This search looks for the biaxial strain in the (001) plane that brings the density of Ti3Te4 (C2/m) to 6.44 g/cm³, within 0.01 g/cm³, using PET-OMat-S in UPET. Calculations are available at -1, -0.5, 0, +0.5 and +1 % and at no other settings.

The first run, at 0 %, gives 6.35 g/cm³. Next run: -1 %, chosen because the value is too low and stretching a crystal usually lowers its density. It gives 6.44 g/cm³. Close enough to 6.44 g/cm³, and the search stops here.